**Screening crystals of space group I-4m2 that contain germanium by Debye temperature**

The question here is which of 9 crystals of space group I-4m2 that contain germanium has a Debye temperature of 450.1 K, within 10.0 K. We calculate the Debye temperature one candidate at a time, with PBEsol in VASP.

For every candidate the mean atomic mass is known in advance, as shown here.

| candidate | mean atomic mass (u) |
|---|---|
| Ti2SiGeO8 | 27.04 |
| SrZnCuGe2 | 72.36 |
| HfGeO4 | 52.52 |
| Ge5Sn | 80.31 |
| ScNbSiGeO8 | 30.55 |
| ScTaGe2O8 | 41.60 |
| Hf2SiGeO8 | 48.81 |
| Zr2SiGeO8 | 34.26 |
| ZrHfSiGeO8 | 41.54 |

Previous results for crystals of space group I-4m2 that contain germanium show Debye temperature mostly decreasing as mean atomic mass increases, so the candidates are chosen with that in mind.

For SrZnCuGe2, the first candidate, we get 325.1 K. Too low, so we pick a candidate with a lower mean atomic mass. Hf2SiGeO8 has 48.81 u and gives 552.9 K. That is too high, so we move to a crystal with a higher mean atomic mass: HfGeO4, at 52.52 u. It gives 422.8 K. The search ends here without a match. Based on the results so far and the rule that guided the search, the wanted crystal should have a mean atomic mass between 48.81 u and 52.52 u, but none of the untried candidates falls in that range. The closest result came from HfGeO4, at 422.8 K.